## Matching a wanted change in volume per atom within a set of aluminium-doped crystals that contain oxygen

Calculations with MACE-MPA-0 in MACE were made one candidate at a time to find which of 13 aluminium-doped crystals that contain oxygen had a change in volume per atom of -2.164 %, with a tolerance of 0.100 %. Values of the distance to the site's neighbours, known for each candidate from earlier work, are given in the table below.

| candidate | crystal structure | defect | mean distance to neighbours (Å) |
|---|---|---|---|
| ZnGeO3 | R3c | Al-doped, cell of 40 atoms | 1.9139 |
| SiGeO4 | I4_1md | Al-doped, cell of 36 atoms | 1.8945 |
| Mg2Zn3O5 | R3m | Al-doped, cell of 30 atoms | 1.8135 |
| CdO | wurtzite | Al-doped, cell of 36 atoms | 1.8189 |
| Si3CO8 | C2 | Al-doped, cell of 48 atoms | 1.7509 |
| MgZn3O4 | Cm | Al-doped, cell of 32 atoms | 1.8145 |
| LaNbSi2O8 | I-4m2 | Al-doped, cell of 48 atoms | 1.8151 |
| Mg2GeSnO6 | R3 | Al-doped, cell of 40 atoms | 1.9581 |
| IrRuO4 | P-42_1m | Al-doped, cell of 24 atoms | 1.9411 |
| SiCO4 | P1 | Al-doped, cell of 24 atoms | 1.7563 |
| MgSiO3 | C2/m | Al-doped, cell of 30 atoms | 1.9818 |
| ZnCd3O4 | P-43m | Al-doped, cell of 32 atoms | 1.8056 |
| MgZn4O5 | Cm | Al-doped, cell of 30 atoms | 1.8071 |

In choosing among the candidates, use was made of earlier results for aluminium-doped crystals that contain oxygen: those with a larger distance to the site's neighbours had mostly shown a smaller change in volume per atom. The search began with Al-doped IrRuO4, which gave -1.697 %. This was too high, so a crystal with a larger distance to the site's neighbours was taken next: Al-doped Mg2GeSnO6, whose distance to the site's neighbours was 1.9581 Å. It gave -1.700 %. The value lay above the target. The next candidate therefore had a larger distance to the site's neighbours: Al-doped MgSiO3, with 1.9818 Å, which gave -2.219 %. This result met the target of -2.164 % within the tolerance, so the crystal sought had been identified after three runs.